Which of the 15 crystals of space group I-4 has an effective hole mass of 0.215 mₑ, within 0.050 mₑ? To answer this, candidates were calculated one after another with PBEsol in VASP. For reference, the previously calculated minimum direct gap of each candidate is given in the table.

\begin{tabular}{lr}
\hline
candidate & minimum direct gap (eV) \\
\hline
CuAg2PS4 & 1.195 \\
Be2GeSnP4 & 1.043 \\
NaLaAu4O8 & 1.632 \\
GaInHgTe4 & 0.592 \\
MgZn4S5 & 2.317 \\
LiCdAgSiSe4 & 1.214 \\
MgZnSi2Sb4 & 0.478 \\
SiSnS4 & 2.218 \\
YNbSi2O8 & 2.792 \\
AlPS4 & 2.494 \\
ZnAl2Se4 & 2.192 \\
ZrSi4C5 & 1.927 \\
LiIn2AgS4 & 1.238 \\
Al5Sb4As & 1.456 \\
LiAgB2Te4 & 1.341 \\
\hline
\end{tabular}

Among crystals of space group I-4, earlier results show that a larger minimum direct gap generally goes with a larger effective hole mass. This trend guided the choice of candidates.

We began with ZrSi4C5, for which the effective hole mass was calculated to be 1.305 mₑ. The result lies above the target. The next candidate, Be2GeSnP4, has a smaller minimum direct gap (1.043 eV) and gave 0.239 mₑ. As the value lies within the tolerance, this is the crystal sought, found after two runs.